Locating a crystal with a set density among crystals of space group P3m1

Of 12 crystals of space group P3m1, which reaches a density of 4.829 g/cm³, within 0.100 g/cm³? Calculations with optB88-vdW in SIESTA answer this, one candidate at a time. Each candidate is listed with its known mean atomic mass:

| candidate | mean atomic mass (u) |
|---|---|
| SnPb3I8 | 146.29 |
| Si3GeC4 | 25.62 |
| Pt3Te2Se4 | 128.48 |
| Ti2SiCN2 | 27.31 |
| Hf2Te2SeS | 120.54 |
| Sr3ZrTiRuO9 | 43.13 |
| ZnIn2Ag2S5 | 67.11 |
| Si3SnC4 | 31.38 |
| In4SbP3 | 84.25 |
| Bi2Te2ICl | 139.25 |
| Ga4Se3S | 68.48 |
| Zn3SeS2 | 56.54 |

Among crystals of space group P3m1, those with a higher mean atomic mass have mostly had a higher density in earlier results, and the search uses this.

Zn3SeS2 is calculated first and gives 4.360 g/cm³. The value lies below the target, so Ga4Se3S is chosen for its higher mean atomic mass, 68.48 u. It yields 4.525 g/cm³. Drawing a straight line through the two most recent results points to a mean atomic mass of roughly 90.48 u. Among the candidates left, In4SbP3 lies closest, at 84.25 u, and its calculation returned 4.771 g/cm³. That is close enough to the target, and this crystal is the one looked for.